Among 14 crystals that contain magnesium, one is sought whose band gap lies within 0.1 eV of 0.9 eV. Each candidate is calculated in turn with PBE in GPAW. The candidates and their formation energy, as obtained in earlier calculations, are set out below.

<table>
<tr><th>candidate</th><th>structure</th><th>formation energy (eV/atom)</th></tr>
<tr><td>MgCdSe2</td><td>P6_3mc</td><td>−0.939</td></tr>
<tr><td>Ba2MgBr6</td><td>P-3m1</td><td>−1.963</td></tr>
<tr><td>MgZn2CdTe2Se2</td><td>Cmm2</td><td>−0.667</td></tr>
<tr><td>MgZnCd6Hg2Te10</td><td>Pm</td><td>−0.442</td></tr>
<tr><td>Mg3ZnO4</td><td>C2/c</td><td>−2.337</td></tr>
<tr><td>Mg4Cu3AuSn4</td><td>P-43m</td><td>−0.252</td></tr>
<tr><td>Mg7V</td><td>I4/mmm</td><td>0.146</td></tr>
<tr><td>YMg4NbO8</td><td>I-4</td><td>−2.689</td></tr>
<tr><td>MgSe</td><td>NiAs type</td><td>−1.235</td></tr>
<tr><td>CaMgF4</td><td>Cmc2_1</td><td>−3.651</td></tr>
<tr><td>Mg5ZnHg2Se4S4</td><td>P1</td><td>−0.971</td></tr>
<tr><td>Mg6Bi3Sb</td><td>Cm</td><td>−0.263</td></tr>
<tr><td>Mg2MoN2F</td><td>P-6m2</td><td>−1.113</td></tr>
<tr><td>MgZnCd8Se10</td><td>Pm</td><td>−0.690</td></tr>
</table>

Earlier work on crystals that contain magnesium shows that a higher formation energy is mostly found together with a smaller band gap, and this is used to direct the search. The calculation of Mg7V, as first candidate, yields 0.0 eV. The result falls short of the target. The next candidate therefore has a lower formation energy: MgZnCd6Hg2Te10 (−0.442 eV/atom), which gives 0.3 eV. The last two results, taken on a straight line, point to a formation energy of about −1.618 eV/atom. The next candidate is therefore Ba2MgBr6 (−1.963 eV/atom), giving 2.7 eV. Linear estimate from the last two results: a formation energy of about −0.822 eV/atom. The closest candidate left is MgCdSe2, at −0.939 eV/atom, which gives 1.3 eV. On a linear estimate the target corresponds to a formation energy of about −0.646 eV/atom. Among those left, MgZn2CdTe2Se2 lies closest with −0.667 eV/atom. Its result is 0.9 eV. This crystal meets the target of 0.9 eV, which concludes the search after five runs.